## Finding the biaxial strain in the (001) plane that gives Na2SO4 (Fddd) the wanted band gap

We look for the biaxial strain in the (001) plane at which Na2SO4 (Fddd) has a band gap of 4.938 eV, within 0.020 eV, and run PBEsol calculations in CP2K to find it. We take the structures from an earlier relaxation with r2SCAN. The workflow accepts only -1.5, 0, +1.5 and +3 % as settings, so the answer has to come from this list.

Our first run uses 0 % and returns 5.168 eV. Since the value is too high and one point gives no direction, we add a run at −1.5 %, which yields 5.293 eV.

A straight line through the last two runs reaches the target at about +2.8 %. The nearest available setting is +3 %, which gives 4.926 eV. This lies within the tolerance, so the search stops here after three runs.